# Locating a specified ionisation energy among films with (110) faces

The search covers 13 films with (110) faces and stops at one whose ionisation energy is 8.297 eV, within 0.100 eV. Calculations use LDA in VASP, one candidate per run. A prior relaxation with r2SCAN provided the crystal structures for these calculations.

The following table lists the band gap for each candidate, taken from earlier calculations.

```
candidate          crystal structure    film  band gap (eV)
BSbO4(110)                  I4_1/amd   6.7 Å          1.482
ReMoTe2S2(110)                  Imm2  10.0 Å          0.182
HfSiO4(110)                 I4_1/amd   9.3 Å          4.367
BAs(110)                 zinc blende  15.2 Å          0.217
InCuSe2(110)                   I-42d   6.1 Å          0.719
Li2VO2F(110)                    C2/m   7.9 Å          0.441
TaAlO4(110)                   I4_1md   4.6 Å          3.817
HfSnO4(110)                   I4_1md   9.7 Å          2.340
Ba2MgSO6(110)                  Fm-3m  11.0 Å          1.165
MgZnO2(110)                   P4/mmm   8.5 Å          1.276
ZnCu2GeSe2S2(110)             Pmn2_1  10.0 Å          0.945
SnPbTe2(110)                  P4/mmm  12.7 Å          0.717
NbBiO4(110)                   Cmc2_1  11.3 Å          2.541
```

Earlier results for films with (110) faces show that those with a larger band gap mostly have a higher ionisation energy. The search uses this to choose the next candidate.

First calculated is MgZnO2(110). Its ionisation energy comes out as 4.859 eV. The result is too low, so the next candidate has a larger band gap: TaAlO4(110), with 3.817 eV. It gives 8.269 eV. This crystal is the one that was looked for, and the search ends after two runs.